Calculations with PBEsol in VASP 6.6.1 are used to find the biaxial strain in the (100) plane that gives TaNbP2 (Imm2) a mean nearest-neighbour distance of 2.524 Å, with a tolerance of 0.001 Å. Runs are available at 0, +1, +2 and +3 % and at no intermediate or further settings.

The first calculation is done at 0 % and gives 2.513 Å. So far the result is too low. From physics, stretching a crystal usually moves its atoms apart. Accordingly, +1 % was run next, and it gave 2.525 Å. This meets the target within the tolerance. The search stops here, with two runs made in total. An interpolation between the runs gives about +0.92 % for exactly 2.524 Å.